The aim is to establish, by PBE calculations in VASP, the biaxial strain in the (001) plane at which the strain normal to the plane of Ti2N (rutile) equals 0.233 % to within 0.050 %. Calculations can only be run at the following settings: -1, -0.5, +0.5 and +1 %.

A first calculation at −1 % yields 0.503 %. It is known that a crystal that is stretched in a plane usually gets thinner across it. As the present value is too high, the next run uses −0.5 %, which returns 0.245 %. The value falls within tolerance, which concludes the search after two runs.